## Adjusting biaxial strain in the (100) plane to bring CaMnBi2 (P4/nmm) to a target volume per atom

I search for the biaxial strain in the (100) plane that gives CaMnBi2 (P4/nmm) a volume per atom of 27.2 Å³ (tolerance 0.1 Å³), calculating with PBEsol in VASP. Runs are possible at 0, +1.2, +2.4 and +3.6 % only, so I have to work with those points.

I start at 0 %, which gives 26.0 Å³.

Stretching a crystal usually gives it more volume. With the current value too low, that points me to +1.2 %, and the run there gives 26.4 Å³.

From a straight line through the last two runs the target should lie at about +3.6 %. At +3.6 %, the closest I can use, I get 27.2 Å³.

The result matches the target of 27.2 Å³ closely enough, so I end the search.